Selection of a crystal by minimum direct gap from crystals of two elements

Which of 12 crystals of two elements has a minimum direct gap of 1.01 eV, within 0.10 eV? To answer this, LDA+SOC calculations in VASP were run for one candidate at a time. Earlier calculations had already given the volume per atom for every candidate. These values are shown in the table.

| candidate | volume per atom (Å³) |
|---|---|
| SnS2 (P4_2/nmc) | 23.986 |
| MgTe (NiAs type) | 25.148 |
| CdSe (zinc blende) | 27.372 |
| ZnTe (zinc blende) | 27.144 |
| SnSe (rock salt) | 25.665 |
| MgSe (rock salt) | 19.662 |
| SnTe (R3m) | 30.517 |
| BP (zinc blende) | 11.380 |
| SiC (P6_3mc) | 10.214 |
| SnS (rock salt) | 23.097 |
| GeS2 (P4_2/nmc) | 20.757 |
| Li2Te (antifluorite) | 21.577 |

The search drew on earlier results for crystals of two elements, in which a larger volume per atom mostly coincided with a smaller minimum direct gap.

1. The search began with MgSe, which gave 2.48 eV.
2. Above target, so the search moved to a larger volume per atom: ZnTe (27.144 Å³) gave 1.00 eV.

It matched 1.01 eV within the tolerance, which identified it as the crystal looked for. The search took two runs.